At which pressure does the minimum optical phonon frequency of TeO3 (R-3c) reach 166.7 cm⁻¹, within 0.6 cm⁻¹? To answer this, we ran PBE+D3(BJ) calculations in CP2K. Runs exist for 0, 5, 10 and 15 GPa and for no other settings.

The search begins at 0 GPa, with a result of 157.2 cm⁻¹. At the end of the range, the first run gave a value that is too low. That leaves settings on one side only. Next is 10 GPa, which gives 166.9 cm⁻¹. This lands within the tolerance around the target of 166.7 cm⁻¹, so no further runs are needed. By interpolation between runs, the setting for exactly 166.7 cm⁻¹ is about 9.79 GPa.